## Screening crystals that contain lead by formation energy

Among 9 crystals that contain lead, I look for one with a formation energy of -1.814 eV/atom, allowing 0.060 eV/atom either way. Each candidate is calculated separately with PBE in Quantum ESPRESSO 7.5. The following table lists the volume per atom for every candidate, as known from earlier calculations.

```
candidate	structure	volume per atom (Å³)
Zn3PbTe4	P3m1	33.355
Cs2Pb2Br3Cl3	Amm2	39.056
Cd3PbTe2Se2	Pm	35.277
Li4ZrPbO6	C2	10.741
Ag5Pb2O6	P-31m	15.868
Sr2Ag2PbAs	P-6m2	28.664
Pb2B2O5	P-1	14.973
ScPb2BiO6	Amm2	15.177
Sr2TiPbO6	P4mm	15.086
```

Earlier results on crystals that contain lead link a larger volume per atom to a higher formation energy in most cases, and I rely on that when picking candidates.

I start with Sr2TiPbO6, whose formation energy comes out as -2.337 eV/atom. To bring the value up, I go to a crystal with a larger volume per atom: Ag5Pb2O6 (15.868 Å³). It gives -0.468 eV/atom. Since the value is too high, I choose a crystal with a smaller volume per atom, namely ScPb2BiO6 at 15.177 Å³. Its result is -1.562 eV/atom. My three runs did not turn up the crystal I was after. Judging by the results and by the rule that steered the search, its volume per atom ought to lie between 15.086 Å³ and 15.177 Å³. I have no untried candidate there, so I stop. The best I found was ScPb2BiO6, at -1.562 eV/atom.